Search for the pressure that gives In5Cu6Ag (P3m1) a target lattice parameter c

The question is at which pressure the lattice parameter c of In5Cu6Ag (P3m1) reaches 25.660 Å, within 0.006 Å. Calculations with r2SCAN in VASP answer it. Calculations can be performed at 0, 2, 4 and 8 GPa and at no other setting.

A first run at 8 GPa gives 25.523 Å. Status: the value is too low. Known relation: pressure usually shortens the lattice parameters. Next setting: 4 GPa. Result: 25.663 Å. The target of 25.660 Å is met within the tolerance. The search stops here.